This section describes a search for the biaxial strain in the (001) plane that brings the volume per atom of SnO2 (rutile) to 12.08 Å³, within a tolerance of 0.02 Å³. All runs used LDA in VASP 6.6.1. The setting can take only the values 0, +1, +2 and +3 %, and no other values were available for the calculations.

Starting at 0 %, we obtain 11.93 Å³.

Our value is too low. We know that stretching a crystal usually gives it more volume, so the next setting to try is +1 %, and it yields 12.08 Å³. This is within the tolerance of the target, and the search ends here.